**A chosen maximum zone-centre phonon frequency without LO shift sought among crystals that contain copper**

Calculations with PET-OMAD-S in UPET were used to find, among 12 crystals that contain copper, one whose maximum zone-centre phonon frequency without LO shift is 312.5 cm⁻¹, within 10.0 cm⁻¹. One candidate was calculated at a time. Below, each candidate is given with its mean atomic mass, which was known in advance.

| candidate | mean atomic mass (u) |
|---|---|
| Al6CuAg (P4/mmm) | 41.66 |
| SrZnCuGe2 (I-4m2) | 72.36 |
| MgCu2 (cubic Laves) | 50.47 |
| Cu3BrCl2 (I4/mmm) | 56.91 |
| BaGaCuP2 (I-4m2) | 66.51 |
| Cu2Ir (P-3m1) | 106.44 |
| Cs2CuSbBr6 (P4/mmm) | 93.05 |
| Zr4CuAg (C2/m) | 89.39 |
| AlCuAg (Imma) | 66.13 |
| CuSiP2 (I-42d) | 38.39 |
| Cu3SbTe4 (P-43m) | 102.85 |
| TaCu2Ir (P4/mmm) | 125.07 |

Among crystals that contain copper, earlier results indicate that the maximum zone-centre phonon frequency without LO shift is mostly lower where the mean atomic mass is higher. This served as a guide in the search.

The first candidate taken was BaGaCuP2, and its maximum zone-centre phonon frequency without LO shift came out as 298.8 cm⁻¹.

To bring the result up, Cu3BrCl2 was taken next, as its mean atomic mass of 56.91 u is lower. It gave 204.9 cm⁻¹.

Against the rule of thumb, Cu3BrCl2 took the result further from the target. Evidently the mean atomic mass is not the only thing that matters, and the search went on. To bring the result up, CuSiP2 was taken next, as its mean atomic mass of 38.39 u is lower. It gave 462.6 cm⁻¹.

By a linear estimate through the last two results, the target lies at a mean atomic mass of about 49.18 u. Among the remaining candidates, MgCu2 is closest, at 50.47 u, and gave 306.5 cm⁻¹.

The target of 312.5 cm⁻¹ is met within the tolerance, so this crystal is the one that was sought.